**On the share of Sr replaced by La at which SrCa (CsCl type) attains a set density of states near the Fermi level**

Sought: the share of Sr replaced by La at which the density of states near the Fermi level of SrCa (CsCl type) reaches 1.398 states/eV per atom, within 0.005 states/eV per atom. This is answered by calculations with PBE in SIESTA. Calculations are possible at 25, 50, 75 and 100 % and at no other setting.

At 75 %, the first result is 1.425 states/eV per atom. The result exceeds the target. To learn the direction, a second run is made at 100 %. It gives 1.434 states/eV per atom. The last change moved away from the target, so the other side is tried: at 50 %, 1.400 states/eV per atom is obtained. With this, the target of 1.398 states/eV per atom is matched within the tolerance. The search ends here.